Which of 9 crystals of space group R-3m has a minimum direct gap of 4.67 eV, within 0.09 eV? To answer this, the minimum direct gap is calculated candidate by candidate at the AM05 level using Quantum ESPRESSO. The geometries used here were obtained from earlier relaxations with r2SCAN. For each candidate, the mean atomic mass is available in advance and is shown below.

| candidate | mean atomic mass (u) |
|---|---|
| CsICl2 | 82.68 |
| CsPt2S3 | 103.21 |
| RbICl2 | 70.82 |
| ZrHfO4 | 55.62 |
| KPt2S3 | 87.57 |
| HfGeO4 | 52.52 |
| MgCN2 | 16.08 |
| KICl2 | 59.22 |
| LaCuO2 | 58.61 |

The choice of candidates is guided by the observation, from earlier results for crystals of space group R-3m, that a higher mean atomic mass tends to coincide with a smaller minimum direct gap.

1. CsICl2 is calculated first and gives 2.48 eV.
2. Since the result lies below the target, the next candidate should have a lower mean atomic mass. The choice is MgCN2 (16.08 u), giving 4.66 eV.

As this matches the target within the tolerance, the crystal sought has been found and the search terminates.